Target Drude plasma energy of Rh (fcc): search over biaxial strain in the (001) plane

Sought: the biaxial strain in the (001) plane at which Rh (fcc) has a Drude plasma energy of 10.37 eV, within 0.01 eV. Calculated with LDA (VWN) in FLEUR. Before these calculations, each structure was relaxed with PBEsol. Runs are possible only at the following settings: -1.5, -0.75, 0, +0.75 and +1.5 %.

Starting at 0 % gives 10.22 eV.

This is too low, and one run does not show which way to go. A second run at -0.75 % gives 10.31 eV.

A linear estimate through the last two results gives about -1.25 %. Nearest available is -1.5 %: 10.37 eV.

This is within the tolerance. The search is complete after three runs.

All runs described above are listed below in the order in which they were made.

| strain (%) | Drude plasma energy (eV) |
|---|---|
| 0 | 10.22 |
| -0.75 | 10.31 |
| -1.5 | 10.37 |